Which biaxial strain in the (0001) plane brings the volume per atom of TaN (P-62m) to 11.433 Å³? We accept anything within 0.050 Å³. To find out, we run AM05 in SIESTA 5.4.2. There are runs at -3, -1.5, 0, +1.5 and +3 %. Those are the only settings we can use.

At 0 %, the first run gives 11.189 Å³.

The value came out too low. What we know is that stretching a crystal usually gives it more volume. So +3 % is the sensible next step. It gives 11.718 Å³.

Use the last two points for a linear estimate. That gives about +1.4 %. The available setting nearest to it is +1.5 %, with 11.448 Å³.

This meets the target 11.433 Å³ within the tolerance. No more runs are needed.